## Minimum optical phonon frequency of Si (diamond) as a function of biaxial strain in the (110) plane

We search for the biaxial strain in the (110) plane that brings the minimum optical phonon frequency of Si (diamond) to 508.59 cm⁻¹ within 0.40 cm⁻¹, using SCC-DFTB in DFTB+ 25.1. The available runs cover -1.6, -0.8, +0.8 and +1.6 % and no settings in between.

At +0.8 %, the first run yields 501.05 cm⁻¹. Too low. Since one point does not fix the direction, a second run at −1.6 % follows and yields 509.79 cm⁻¹.

The target lies between the results at −1.6 % and +0.8 %, so the next run uses −0.8 %, between them. It gives 507.63 cm⁻¹. No setting meets the tolerance. The target of 508.59 cm⁻¹ lies between the results for the neighbouring settings −1.6 % and −0.8 %, but neither result comes close enough. The nearer one is −0.8 %, with 507.63 cm⁻¹, and a straight line between the two results reaches the target at about −1.16 %.